## Matching a target defect formation energy within point defects in crystals that contain antimony

Task: among 11 point defects in crystals that contain antimony, find one with a defect formation energy of 2.836 eV, within 0.100 eV. Method: PBEsol. Program: GPAW. One candidate per run.

The candidates and their maximum shift of a host atom, as known from earlier calculations, are as follows.

| candidate | crystal structure | defect | max. shift of a host atom (Å) |
|---|---|---|---|
| AlGaSbAs | P3m1 | Ga-on-Al antisite, cell of 36 atoms | 0.02 |
| BiSb3Te6 | – | Sb-on-Te antisite (site 2 of 6), sheet, cell of 20 atoms | 0.12 |
| GeSb2Te2Se2 | R-3m | Se-on-Te antisite, cell of 28 atoms | 0.06 |
| GeSb2Te3Se | – | Sb vacancy (next to 3 Se and 3 Te), sheet, cell of 27 atoms | 0.42 |
| BiSbTe2Se | – | Se vacancy (next to 2 Bi and 4 Sb), sheet, cell of 19 atoms | 0.20 |
| Al3Tl3SbAs2P3 | P31m | As vacancy, cell of 35 atoms | 0.98 |
| B12BiSb2As3P6 | Pm | B vacancy (site 7 of 9), cell of 23 atoms | 0.24 |
| BiSb3Te2Se4 | – | Se vacancy (site 2 of 4), sheet, cell of 19 atoms | 0.11 |
| ScSbTe2Se | – | Sb-on-Sc antisite, sheet, cell of 35 atoms | 0.17 |
| InAu2Sn2Sb | P-4m2 | Sn-on-Sb antisite, cell of 24 atoms | 0.03 |
| BiSb3Te3Se3 | – | Se vacancy (next to 1 Bi and 5 Sb), sheet, cell of 19 atoms | 0.28 |

For point defects in crystals that contain antimony, earlier results link maximum shift of a host atom and defect formation energy. A larger maximum shift of a host atom mostly comes with a higher defect formation energy. The choice below follows this. The first candidate, the Se vacancy in BiSb3Te2Se4, gives 1.358 eV. This is too low. The next choice is the Sb vacancy in GeSb2Te3Se, whose maximum shift of a host atom is larger, at 0.42 Å. It gives 0.720 eV. The Sb vacancy in GeSb2Te3Se moved the value away from the target, against the rule of thumb. The maximum shift of a host atom alone does not decide the result. The search continues. Since the result is too low, the search turns to the As vacancy in Al3Tl3SbAs2P3, whose maximum shift of a host atom is larger at 0.98 Å. Its result is 2.848 eV. The candidate the As vacancy in Al3Tl3SbAs2P3 gives 2.848 eV, which meets the target of 2.836 eV. The search used three runs.